**Dependence of the change in volume per atom of GaAl3N4 (P-43m) on the pressure**

The aim is to find the pressure at which the change in volume per atom of GaAl3N4 (P-43m) reaches −5.12 %, within 0.20 %. Calculations with PBEsol+D3 in SIESTA are used to answer this. Calculations are available only at the settings 4, 8, 12 and 16 GPa.

A first calculation at 4 GPa gives a value of −1.87 %. First run: extreme setting, value too high. Only the settings on one side remain, so 8 GPa comes next. Result: −3.58 %. The last two results, joined by a straight line, point to about 11.6 GPa. Since the nearest available setting is 12 GPa, the next run is made there. It gives −5.16 %. Since this value is within the tolerance of the target value, no further runs are needed.

The following table summarizes every run in the order in which it was performed.

| pressure (GPa) | change in volume (%) |
|---|---|
| 4 | −1.87 |
| 8 | −3.58 |
| 12 | −5.16 |